# Searching crystals of space group C2/m that contain oxygen for a target band gap

This search goes through 12 crystals of space group C2/m that contain oxygen one at a time, calculating the band gap with WC in SIESTA, until one reaches 1.3 eV within 0.2 eV. The geometries used here come from an earlier relaxation with PBE.

The mean atomic mass is already known for each candidate:

```
candidate,mean atomic mass (u)
ZrHfGe2O8,45
Bi4PClO4,97
YAlSi2O7,26
Hf5N5O2,83
Al2O3,20
Ga2O3,37
Ba2Hg3Pd7O14,71
Zr2N2O,45
In2O3,56
Hf5C5O2,82
NaCuO2,30
ZrHfSi2O8,38
```

For crystals of space group C2/m that contain oxygen, earlier results show that a higher mean atomic mass mostly goes with a smaller band gap. The choice of candidate follows this.

The first candidate is Ba2Hg3Pd7O14, with a band gap of 0.0 eV.

Below the target, hence a lower mean atomic mass: ZrHfGe2O8, with 45 u, gives 1.1 eV.

This is the crystal sought, so the search ends here.